### Finding the biaxial strain in the (0001) plane that gives InSe (P6_3/mmc) its target volume per atom

The question for InSe (P6_3/mmc) is at which biaxial strain in the (0001) plane its volume per atom reaches 28.6 Å³, within 0.1 Å³. We are answering it with LDA calculations in the unnamed code. For now, the set of settings we can run is limited to -0.8, 0, +0.8 and +1.6 %.

First up is the run at -0.8 %, which gives 27.7 Å³. So far the result is too low. Since stretching a crystal usually gives it more volume, we moved to 0 % next, and that gave 28.0 Å³. A linear estimate from the last two runs points to about +1.60 %. The nearest available setting is +1.6 %, and it gives 28.6 Å³. We are now within the tolerance of the target, so no further runs are needed. In total the search took three runs.